**Which pressure yields the wanted volume per atom for LaScO3 (P-6m2)**

The volume per atom of LaScO3 (P-6m2) should come to 17.6 Å³, within 0.1 Å³. The pressure that achieves this is sought with PET-OMAD-S in UPET. At 0, 1.5, 3 and 6 GPa a run is possible, and at no other setting.

A first calculation at 1.5 GPa returns 18.4 Å³.

Current value: too high. It is known that pressure lowers the volume per atom. Accordingly, 3 GPa comes next and gives 18.2 Å³.

Drawing a straight line through the last two results puts the target at about 7.5 GPa. The run at 6 GPa, the nearest setting, gives 17.6 Å³.

Close enough to 17.6 Å³. The search stops after three runs.